**What shear strain between [001] and [010] gives K2Ge2Se5 (P2_1/m) the volume per atom we want?**

We want the shear strain between [001] and [010] at which K2Ge2Se5 (P2_1/m) has a volume per atom of 34.517 Å³, to within 0.006 Å³, and we find it with PBE calculations in GPAW. Runs are possible at 0, +2.25, +4.5 and +6.75 %, and at no other settings.

We start at 0 % and get 34.632 Å³. The opening run sat at one end of the range of settings, and its value was too high. With only one direction left to explore, we move to +4.5 %, which produces 34.541 Å³. The value is heading toward the target but falls short, so we push on to +6.75 %, which gives 34.520 Å³. That is close enough, and the search ends.